This search goes through 10 crystals that contain indium to find a band gap of 2.84 eV, within 0.09 eV. One candidate is calculated at a time, using LAK in VASP. Relaxation of the structures was done earlier, using PBEsol.

The known mean atomic masses of the candidates are listed below.

```
candidate                mean atomic mass (u)
Al3InAs2P2 (I2_12_12_1)                 50.94
GaInO3 (Cm)                             46.51
ScTaInC (P3m1)                          88.18
Ga2In2Sb3P (R3m)                        95.67
Mg2In4SbAs (Cc)                         88.07
ScTiInC (P-6m2)                         54.91
AlIn3P4 (P-4m2)                         61.92
Ga3In4AsP6 (R3m)                        66.37
AlGa2InO6 (Pm)                          37.72
In8Sb7As (Fmm2)                        115.36
```

Earlier results for crystals that contain indium show that those with a higher mean atomic mass mostly have a smaller band gap. This guides the choice of the next candidate. The first calculation, for GaInO3, gives 2.07 eV. The value lies below the target, so the next candidate needs a lower mean atomic mass. AlGa2InO6, with 37.72 u, gives 2.80 eV. This crystal meets the target, which ends the search after two runs.